## Screening films with (110) faces for a target ionisation energy

Using PBE+D3 in Quantum ESPRESSO, we calculate the ionisation energy of 12 films with (110) faces one by one until we find an ionisation energy of 5.249 eV within 0.100 eV. The structures used here were not relaxed with the same method: they had been relaxed with PBE beforehand. The table below lists the band gap for each candidate, taken from earlier calculations.

```
candidate           crystal structure                    film  band gap (eV)
In2SbAs(110)                        –  9 Å, As at the surface          0.576
NaCl(110)                   rock salt                  10.0 Å          4.237
Sr3Ca6BiSb2P3(110)                  –  9 Å, Sb at the surface          0.327
Cd2As2O7(110)                    C2/m                  16.7 Å          1.787
SrCa2BiP(110)                       –  9 Å, Bi at the surface          0.178
AlCuS2(110)                     I-42d                   9.4 Å          1.504
SiS2(110)                       I-42d                  13.4 Å          2.468
SiC(110)                  zinc blende        15.5 Å, H-capped          1.693
InP(110)                  zinc blende                   8.4 Å          1.204
BAs(110)                  zinc blende                  15.3 Å          0.318
In2SbP(110)                         –   9 Å, P at the surface          0.465
InSb(110)                           –  9 Å, Sb at the surface          0.718
```

For films with (110) faces, earlier results suggest a simple rule: a larger band gap usually means a higher ionisation energy. We let this rule steer the search. We start with Sr3Ca6BiSb2P3(110) and obtain 3.557 eV. The result is below target, so Cd2As2O7(110), with a larger band gap of 1.787 eV, is next. It gives 7.244 eV. A linear estimate from the last two points suggests a band gap near 0.997 eV. The closest remaining candidate is InP(110), at 1.204 eV, which gives 5.236 eV. That makes it the crystal we set out to find.